A survey of crystals of space group I-4m2 that contain carbon in search of a wanted mean nearest-neighbour distance

Suppose we need a crystal with a mean nearest-neighbour distance of 2.587 Å, within 0.020 Å, from a set of 12 crystals of space group I-4m2 that contain carbon. Calculations with PBE in GPAW are done for one candidate after another. The mean atomic mass of each candidate is already known and is listed below.

| candidate | mean atomic mass (u) |
|---|---|
| Si5C | 25.41 |
| Si2GeSnC2 | 45.26 |
| Si2GeC3 | 27.47 |
| Ge2Pb3C | 129.81 |
| Ge4SnC5 | 46.93 |
| TiSi2C3 | 23.34 |
| Si2SnC3 | 35.15 |
| Ti4CS | 39.26 |
| Si2PbC3 | 49.90 |
| VMoC | 52.97 |
| Ge2Sn3C | 85.57 |
| Si3GeC2 | 30.15 |

The choice is guided by a trend seen in earlier results for crystals of space group I-4m2 that contain carbon: a higher mean atomic mass mostly comes with a larger mean nearest-neighbour distance. The search opens with Si2GeSnC2, whose mean nearest-neighbour distance is 2.096 Å. The result is too low. Following the rule of thumb, we pick Ge2Sn3C, which has a higher mean atomic mass of 85.57 u, and obtain 2.486 Å. The value lies below the target, so the next candidate should have a higher mean atomic mass. We choose Ge2Pb3C (129.81 u) and obtain 2.587 Å. The result agrees with 2.587 Å within the tolerance, so this is the crystal that was sought.